The task: find one of 8 crystals of space group C2/m that contain phosphorus whose bulk modulus is 45.8 GPa, within 5.0 GPa. We calculate candidates one by one with PBEsol in VASP.

Earlier calculations give the volume per atom of each candidate. The table lists them.

```
candidate,volume per atom (Å³)
TaP2,15.6
Ca6AsP2I3,29.0
NbP2,15.6
Ca6As2PI3,29.5
SrCaCd4P4,22.5
BaSr3Li4P4,22.4
Ba3SrLi4P4,23.9
K4AgAuP2,27.2
```

Earlier data on crystals of space group C2/m that contain phosphorus show a trend. Those with a larger volume per atom mostly have a lower bulk modulus. We let this trend guide the search.

We start with TaP2. The result is 176.9 GPa. Too high. K4AgAuP2 has a larger volume per atom, 27.2 Å³. Its result is 25.6 GPa. The value falls short. We choose SrCaCd4P4, whose volume per atom of 22.5 Å³ is smaller. The calculation yields 62.1 GPa. The linear estimate gives a volume per atom of about 24.6 Å³. Of the crystals left, Ba3SrLi4P4 lies nearest, at 23.9 Å³. We get 44.0 GPa. This crystal meets the target. No further calculation is needed.